## Choosing from crystals of space group R3m by transverse speed of sound

Which of 8 crystals of space group R3m has a transverse speed of sound of 2.406 km/s, within 0.050 km/s? I calculated the transverse speed of sound for one candidate at a time, using PBEsol in the unnamed plane-wave code. Previous calculations provide the mean nearest-neighbour distance for all candidates, as follows:

\begin{tabular}{lr}
\hline
candidate & mean nearest-neighbour distance (Å) \\
\hline
CuGeAsS & 2.283 \\
MgCd4Te3Se2 & 2.687 \\
InBSbN & 1.885 \\
ZnAlSbSe & 2.506 \\
CuGeAsTe & 2.425 \\
ZrNbMoC2 & 2.179 \\
CuGeAsSe & 2.362 \\
ZnAl4As4Se & 2.433 \\
\hline
\end{tabular}

Earlier results for crystals of space group R3m point to a rule that holds for most of them: a larger mean nearest-neighbour distance goes with a lower transverse speed of sound. The candidates were picked on that basis.

The search begins with ZnAl4As4Se, whose transverse speed of sound is 3.041 km/s.

Since the value is too high, the next choice is MgCd4Te3Se2, whose mean nearest-neighbour distance is larger at 2.687 Å. The result is 1.618 km/s.

A linear estimate through the last two results puts the mean nearest-neighbour distance at about 2.546 Å. The nearest remaining crystal, ZnAlSbSe at 2.506 Å, gives 2.419 km/s.

This is the crystal in question. The search is finished after three runs.